# Substitution energy among yttrium-doped crystals

We looked for a crystal among 9 yttrium-doped crystals whose substitution energy is 0.423 eV, with a tolerance of 0.090 eV. Each candidate was calculated in turn with PBE in Quantum ESPRESSO. From earlier calculations we already know the change in volume per atom for every candidate. These values are shown here:

| candidate | crystal structure | defect | change in volume (%) |
|---|---|---|---|
| Sc2GaIn3N6 | P4mm | Y-doped, cell of 48 atoms | 1.249 |
| ScPt3 | Cu3Au type | Y-doped, cell of 32 atoms | 1.158 |
| ZrHfO4 | P2_1 | Y-doped, cell of 24 atoms | 2.207 |
| Zr3HfO8 | Amm2 | Y-doped, cell of 24 atoms | 1.998 |
| Ca2WMoO8 | I-4 | Y-doped, cell of 24 atoms | -2.173 |
| ZrO2 | P4_2/nmc | Y-doped, cell of 24 atoms | 1.982 |
| LaIn3 | Cu3Au type | Y-doped, cell of 32 atoms | -1.087 |
| ZrTiO4 | I-4m2 | Y-doped, cell of 30 atoms | 2.076 |
| SrPd2Ge2 | I4/mmm | Y-doped, cell of 25 atoms | -2.029 |

Previous results for yttrium-doped crystals suggest that the change in volume per atom and the substitution energy tend to rise together: a larger change in volume per atom mostly means a higher substitution energy. We let this guide our choice.

For Y-doped ZrTiO4, our first candidate, we get a substitution energy of 2.303 eV. The result is too high. Y-doped LaIn3, with a change in volume per atom of -1.087 %, is a candidate with a smaller change in volume per atom, and it gives 0.286 eV. The value is below the target, so we picked Y-doped ScPt3, which has a larger change in volume per atom (1.158 %). Its result is 0.354 eV. This crystal fits the target of 0.423 eV, and the search ends after three runs.